At which strain along [100] under uniaxial stress does the minimum direct gap of Al5InN6 (Cm) reach 2.502 eV, within 0.006 eV? Calculations with PBEsol in VASP 6.6.1 answer this. No setting other than -1.5, -1, -0.5 and 0 % can be run.

Starting at 0 %, we obtain 2.452 eV. With the first run at an extreme setting and its value too low, the search can only continue to one side. -0.5 % gives 2.483 eV. A straight line through the last two runs reaches the target near -0.81 %. The nearest available setting, -1 %, gives 2.514 eV. No setting meets the target. -1 % and -0.5 % are neighbouring settings whose results bracket 2.502 eV, but neither is within tolerance. The closest is -1 %, with 2.514 eV, and a straight line between the two reaches the target at about -0.81 %.

In order of execution, the runs were as follows.

```
strain (%)  minimum direct gap (eV)
0                             2.452
-0.5                          2.483
-1                            2.514
```